Calculations with PBEsol, performed in the unnamed code, are used to find the biaxial strain in the (100) plane at which TiSi (Pnma) has a mean nearest-neighbour distance of 2.494 Å, allowing a deviation of 0.002 Å. Calculations are available only at the settings -0.8, 0, +0.8 and +1.6 %.

At +0.8 %, the first calculation yields 2.482 Å. It is established that stretching a crystal usually moves its atoms apart. Since the value so far is too low, the search moved to +1.6 %, where the calculation gave 2.494 Å. This meets the target of 2.494 Å within the tolerance, and the search concludes after two runs.